We have been working through 10 crystals of space group P4/mmm to find one with an elastic constant C11 of 326.9 GPa, within 10.0 GPa, by calculating the elastic constant C11 of each candidate in turn with MACE-MPA-0 in MACE.

As a starting point, the mean nearest-neighbour distance of each candidate, obtained in earlier calculations, is given in the table below.

| candidate | mean nearest-neighbour distance (Å) |
|---|---|
| Ti5Al6Rh | 2.777 |
| FeSn2 | 2.753 |
| TiMoN2 | 2.136 |
| Mg4PbBi2P2 | 2.721 |
| FeNi2Pd | 2.604 |
| Hf2ZnPd | 2.871 |
| BaSnTeO2 | 2.579 |
| Zr3HfS8 | 2.702 |
| Y3Zn2Cu | 3.056 |
| Hg2Sn2Te3Se | 3.059 |

Within crystals of space group P4/mmm, earlier results show the mean nearest-neighbour distance and the elastic constant C11 moving in opposite directions for the most part, with a larger mean nearest-neighbour distance mostly meaning a lower elastic constant C11, and this informed the order of the search. Our starting point was Mg4PbBi2P2, for which the calculation gave 66.0 GPa. As that fell short of the target, BaSnTeO2 followed, a crystal with a smaller mean nearest-neighbour distance (2.579 Å), and it gave 123.6 GPa. This is too low, so we turned next to a crystal with a smaller mean nearest-neighbour distance, namely TiMoN2, whose mean nearest-neighbour distance is 2.136 Å. It gave 402.0 GPa. Taken together, the results so far and the rule that guided the search place the wanted crystal at a mean nearest-neighbour distance between 2.136 Å and 2.579 Å, yet none of the untried candidates falls in that range, so the search ends here without a match. The closest result was that of TiMoN2, at 402.0 GPa.